**Finding the share of Cd replaced by Hg at which CdSe (wurtzite) reaches a target transverse speed of sound**

We sought the share of Cd replaced by Hg at which the transverse speed of sound of CdSe (wurtzite) reaches 1.564 km/s, within 0.020 km/s, using PBEsol calculations in VASP 6.6.1. Only the settings 0, 16.7, 66.7, 83.3 and 100 % are accessible in the present set of runs.

At 0 %, the initial calculation yields 1.627 km/s.
66.7 % was tried next, because the first run, made at the end of the range of settings, gave a value that was too high and left candidates on one side only. It gave 1.393 km/s.
At 16.7 %, the setting closest to the linear estimate of 18 %, the result is 1.558 km/s.
The result agrees with the target of 1.564 km/s within the tolerance, so the search stopped here.